### Search for a target formation energy among crystals of space group P4/nmm

Which of 15 crystals of space group P4/nmm has a formation energy of −1.40 eV/atom, within 0.10 eV/atom? The formation energy is calculated for one candidate at a time with PBE+U in VASP.

For each candidate, the volume per atom from earlier calculations is as follows.

```
candidate  volume per atom (Å³)
EuPd2Sn2                  23.61
BaLuMn2O5                 13.26
Sr2MnO3F                  14.40
Na2VSiO5                  12.17
LiAlNi2O4                 11.12
FePb2O3F                  15.01
Sr2CoO3F                  14.22
EuAu3Ge                   22.59
LaMgCrO4                  12.15
LiLaVO4                   12.60
YMnTlO4                   14.45
EuZn2Ge2                  20.54
EuZn2Sn2                  24.89
BaTbMn2O5                 13.62
NaMn2BiO4                 16.38
```

Earlier results for crystals of space group P4/nmm show that those with a larger volume per atom mostly have a higher formation energy, which guides the choice of candidates.

Starting with YMnTlO4, the result is −2.37 eV/atom.

To raise the result, EuZn2Ge2, with a larger volume per atom of 20.54 Å³, is calculated next: −0.39 eV/atom.

The last two results, joined by a straight line, point to a volume per atom near 17.43 Å³. Among those left, NaMn2BiO4 at 16.38 Å³ is closest, and it gives −1.73 eV/atom.

The results so far and the search rule place the sought crystal at a volume per atom between 16.38 Å³ and 20.54 Å³, but none of the remaining candidates falls in this range. The closest result, −1.73 eV/atom, was obtained for NaMn2BiO4.